### Which of the crystals that contain carbon has the wanted minimum direct gap

Which of 11 crystals that contain carbon has a minimum direct gap of 3.67 eV, within 0.20 eV? We calculate the minimum direct gap for one candidate at a time with G0W0@PBE in VASP. The structures were relaxed beforehand with PBE.

The table gives the known mean atomic mass of each candidate.

\begin{tabular}{lrr}
\hline
candidate & structure & mean atomic mass (u) \\
\hline
HfTiSi2C4 & P3m1 & 41.32 \\
SiSnC2 & P3m1 & 42.70 \\
KCdCO3F & P-6m2 & 32.93 \\
GeC7 & P-43m & 19.59 \\
GeSnC6 & P-42m & 32.93 \\
HfSiC2 & P6\_3mc & 57.65 \\
CO2 & P4\_12\_12 & 14.67 \\
GeCO4 & F-43m & 24.77 \\
SiC7 & P-43m & 14.02 \\
VAlC2 & R3m & 25.49 \\
SnC7 & P-43m & 25.35 \\
\hline
\end{tabular}

Earlier results for crystals that contain carbon link the two properties: a higher mean atomic mass usually means a smaller minimum direct gap. We use this to choose. The first calculation, for GeSnC6, gives a minimum direct gap of 1.56 eV. The value is too low. Next comes GeC7, whose mean atomic mass is lower, at 19.59 u. It gives 3.54 eV. So this crystal is the one. The search took two runs.